Looking through elemental crystals for a set value of transverse speed of sound

We have 13 elemental crystals and want the one whose transverse speed of sound is 2.89 km/s, give or take 0.09 km/s. Using PBEsol in GPAW 26.7.0, we compute the transverse speed of sound candidate by candidate.

For reference, these are the mean nearest-neighbour distances of the candidates from earlier calculations.

```
candidate  structure  mean nearest-neighbour distance (Å)
Ir               fcc                                2.707
Rb               hcp                                4.926
Ge          P4_32_12                                2.490
Ag               fcc                                2.866
Ag          P6_3/mmc                                2.863
Fe               fcc                                2.423
S              Pm-3m                                2.538
Ge               R-3                                2.485
Ca          P6_3/mmc                                3.849
Li               hcp                                3.065
Ru               fcc                                2.664
Ni               fcc                                2.452
W                bcc                                2.731
```

Earlier results for elemental crystals show that those with a larger mean nearest-neighbour distance mostly have a lower transverse speed of sound. We use this to guide the choice. We begin with Ag (P6_3/mmc), which gives 1.79 km/s. Below the target, so we choose Fe, whose mean nearest-neighbour distance of 2.423 Å is smaller, and obtain 4.56 km/s. A linear estimate from the last two results points to a mean nearest-neighbour distance of roughly 2.688 Å. The closest remaining candidate is Ir, at 2.707 Å, which gives 3.28 km/s. Drawing a straight line through the two latest results, we expect the target near a mean nearest-neighbour distance of 2.794 Å. We take W (2.731 Å) and get 2.85 km/s. Close enough to 2.89 km/s. This crystal is the one we were after.